# Locating a specified density of states near the Fermi level among crystals that contain ruthenium

The task is to find which of 14 crystals that contain ruthenium has a density of states near the Fermi level of 0.619 states/eV per atom, within 0.030 states/eV per atom. The density of states near the Fermi level is calculated for one candidate at a time with r2SCAN in VASP. Before these calculations, all structures had been relaxed with PBEsol.

For all candidates, the mean atomic mass is known beforehand:

```
candidate,mean atomic mass (u)
RhRu2 (Cmcm),101.68
TiAlNiRu (P4mm),58.65
Ru3Mo (P6_3/mmc),99.79
CoRhRu2 (Pmm2),91.00
NbRu2CN2 (Pm),55.85
FeRuBi2O6 (P4/mmm),67.09
NaLaRu2O6 (P4/mmm),46.00
TiRu6Mo (P4/mmm),93.78
LaGdRu4Si4 (Cmmm),81.28
ZrMn2Ru4Mo (R-3m),87.67
FeRu6Sb (P4/mmm),98.00
Ag3Ru (Cmmm),106.17
MnRuP2 (P2_1/m),54.49
Al5Ni2IrRu (Pmm2),60.62
```

In crystals that contain ruthenium, the density of states near the Fermi level is mostly higher when the mean atomic mass is higher, as earlier results show. The search uses this trend to pick candidates. First calculated is NaLaRu2O6. Its density of states near the Fermi level comes out as 0.274 states/eV per atom. The result lies below the target. Next is FeRuBi2O6, whose mean atomic mass of 67.09 u is higher, and the calculation gives 0.239 states/eV per atom. Contrary to the rule of thumb, FeRuBi2O6 lies further from the target, which shows that mean atomic mass alone does not decide. The search goes on. Since the value is below the target, a crystal with a higher mean atomic mass is chosen next. This is CoRhRu2, at 91.00 u, and it gives 1.068 states/eV per atom. The last two results define a straight line that meets the target at a mean atomic mass of about 78.05 u. The nearest remaining candidate, LaGdRu4Si4 at 81.28 u, yields 0.475 states/eV per atom. Drawing a straight line through the last two results places the target near a mean atomic mass of 83.64 u. Next is ZrMn2Ru4Mo (87.67 u), which gives 0.623 states/eV per atom. This crystal is the one that was looked for, and the search ends after five runs.